The density of NiPdSiGe (Pm) should reach 7.348 g/cm³, within 0.010 g/cm³. The biaxial strain in the (001) plane needed for this is found by PBE calculations in SIESTA 5.4.2. The available settings are limited to 0, +1.5, +3 and +4.5 %.

Starting at 0 %, the result is 7.550 g/cm³.

As the value is too high and stretching a crystal usually lowers its density, the next run uses +3 %. The result is 7.346 g/cm³.

With the target of 7.348 g/cm³ met within tolerance, no further run is needed. The search took two runs.

An interpolation between runs gives about +2.97 % for exactly 7.348 g/cm³.